### Finding the biaxial strain in the (0001) plane that gives Cu2Pt (P-3m1) the wanted density

For Cu2Pt (P-3m1), the density should come to 12.89 g/cm³, within 0.01 g/cm³, and the task is to find the biaxial strain in the (0001) plane that does this. Calculations are made with revPBE in GPAW 26.7.0. The setup allows runs at 0, +0.5, +1 and +1.5 %, with no settings in between or beyond these.

I start at 0 %, which gives 12.97 g/cm³. The value so far is too high. Since stretching a crystal usually lowers its density, the next run moves to +1 %, which gives 12.82 g/cm³.

A straight line through the last two runs reaches the target at about +0.53 %. The nearest available setting is +0.5 %, which gives 12.89 g/cm³. With this result inside the tolerance, the search is complete after three runs.